## Target lattice parameter c of Ga4BiSb3 (Pmm2) and the corresponding share of Ga replaced by Al

The task is to find the share of Ga replaced by Al at which the lattice parameter c of Ga4BiSb3 (Pmm2) reaches 6.182 Å, to within 0.003 Å. Calculations with PBEsol in VASP 6.6.1 are used to answer it. Calculations can only be run at the following settings: 0, 25, 50, 75 and 100 %.

At 50 % the result is 6.168 Å. The result falls short of the target, but one run cannot show the trend. A second run at 25 % gives 6.157 Å. Drawing a straight line through the two most recent results puts the target near 82 %. At 75 %, the closest available setting, the result is 6.181 Å. That is within tolerance. The required setting is 75 %, giving 6.181 Å against a target of 6.182 Å, found in three runs.